### The strain along [110] under uniaxial stress at which FeCu2SnSe4 (I-42m) reaches the wanted volume per atom

Our aim was to tune the strain along [110] under uniaxial stress until the volume per atom of FeCu2SnSe4 (I-42m) came within 0.007 Å³ of 22.204 Å³. All runs were done in VASP with PBEsol. Our choice was restricted to the settings we could actually run, which were -1.5, -1, -0.5 and 0 %.

The run at 0 % comes out at 22.285 Å³. So far the value is too high. We know that stretching a crystal usually gives it more volume, so the next step was -1 %, which gave 22.220 Å³. The direction was right but the step too short. At -1.5 %, further along, the result is 22.186 Å³. So the search ends without a match. The results for the neighbouring settings -1.5 % and -1 % bracket 22.204 Å³, but both are outside the tolerance. We report -1 %, which is closest with 22.220 Å³. A straight-line estimate between the two gives about -1.24 %.

The table below lists all the runs described above, in the order in which they were made.

| strain (%) | volume per atom (Å³) |
|---|---|
| 0 | 22.285 |
| -1 | 22.220 |
| -1.5 | 22.186 |